This search goes through 14 crystals that contain oxygen to find a maximum zone-centre phonon frequency without LO shift of 732.2 cm⁻¹ within 30.0 cm⁻¹. The calculations use r2SCAN in the unnamed plane-wave code, one candidate at a time.

The mean nearest-neighbour distance of each candidate is known from earlier calculations. The values are listed below.

| candidate | structure | mean nearest-neighbour distance (Å) |
|---|---|---|
| NbGa2SbO8 | Cm | 1.893 |
| HfGe3O8 | P-42m | 1.820 |
| ZrO2 | Pca2_1 | 2.068 |
| CaZn5O6 | P3m1 | 1.984 |
| SrTi2SnO6 | Amm2 | 1.969 |
| LaScO3 | P-6m2 | 2.221 |
| TaO | rock salt | 2.231 |
| TaNbAg2O6 | R-3 | 2.078 |
| NaBiO3 | R3c | 2.129 |
| ScInO3 | R-3c | 2.052 |
| Mn3PO7 | R3m | 1.704 |
| Li2HIO | Pnma | 1.708 |
| SnPb3O4 | I4mm | 2.243 |
| VO | rock salt | 2.080 |

Earlier results for crystals that contain oxygen show that those with a larger mean nearest-neighbour distance mostly have a lower maximum zone-centre phonon frequency without LO shift. This guides the choice among the candidates. For SnPb3O4, the first candidate, the maximum zone-centre phonon frequency without LO shift is 503.2 cm⁻¹. The value lies below the target. The next choice is LaScO3, with a smaller mean nearest-neighbour distance of 2.221 Å. It gives 656.0 cm⁻¹. This result is too low, so the next candidate should have a smaller mean nearest-neighbour distance. It is NaBiO3, with a mean nearest-neighbour distance of 2.129 Å, and gives 652.2 cm⁻¹. Contrary to the expected trend, NaBiO3 lies further from the target. The mean nearest-neighbour distance alone does not decide the outcome. Since the value is too low, VO is taken next for its smaller mean nearest-neighbour distance of 2.080 Å. The result is 316.4 cm⁻¹. The rule of thumb fails for VO, whose result moved away from the target. The mean nearest-neighbour distance does not account for everything. Since the value is too low, CaZn5O6 is taken next for its smaller mean nearest-neighbour distance of 1.984 Å. The result is 619.6 cm⁻¹. A straight line through the last two results puts the target at a mean nearest-neighbour distance of about 1.948 Å. Of the remaining candidates, SrTi2SnO6 comes nearest, with 1.969 Å. It gives 729.2 cm⁻¹. This crystal is the one that was sought. Its value matches the target of 732.2 cm⁻¹ within the tolerance.